The biaxial strain in the (001) plane at which ZnCd2S3 (C2) reaches a given mean nearest-neighbour distance

To find the biaxial strain in the (001) plane at which ZnCd2S3 (C2) has a mean nearest-neighbour distance of 2.4187 Å (within 0.0010 Å), calculations were run with PET-OMat-S+D3(BJ) using UPET 0.3.1. Calculations exist at -1, 0, +1 and +2 %. Settings in between were not run.

The search starts at 0 %, where the result is 2.4051 Å.

So far the value is too low. It is known that stretching a crystal usually moves its atoms apart. This points to +2 % as the next setting, and the run there gives 2.4188 Å.

The result is within the tolerance, so the search stops here.

Interpolated between the runs, the point where the value is exactly 2.4187 Å lies at about +1.99 %.